### A wanted bulk modulus among crystals of three elements

Among 8 crystals of three elements, we seek one whose bulk modulus is 49.5 GPa, to within 7.0 GPa. Runs in UPET with PET-MAD-S 1.6 give the bulk modulus candidate by candidate.

Earlier calculations supply the volumes per atom listed here for all candidates.

```
candidate         structure  volume per atom (Å³)
LiSbSe2                R-3m                23.165
CaHgF4               P4/mmm                13.893
KMgF3      cubic perovskite                12.564
TaNbN                  P31m                13.427
ZrMo2N3               P-6m2                10.584
ZrSi3Ge4                 Pm                19.434
Hf2SiN4               I-42d                12.183
NaAgF2                 R-3m                13.320
```

In crystals of three elements, a larger volume per atom usually comes with a lower bulk modulus, according to earlier results. The search relies on this.

For Hf2SiN4, the first candidate, the calculation gives 194.8 GPa. The value is too high. Next comes LiSbSe2, with a larger volume per atom of 23.165 Å³, and it gives 38.7 GPa. Since the value is too low, we choose ZrSi3Ge4, whose volume per atom is smaller at 19.434 Å³. Its result is 85.0 GPa. No candidate is left to try in the range that matters. The rule guiding the search, together with the results so far, puts the volume per atom of the wanted crystal between 19.434 Å³ and 23.165 Å³. The closest value so far is 38.7 GPa, for LiSbSe2. The search ends here.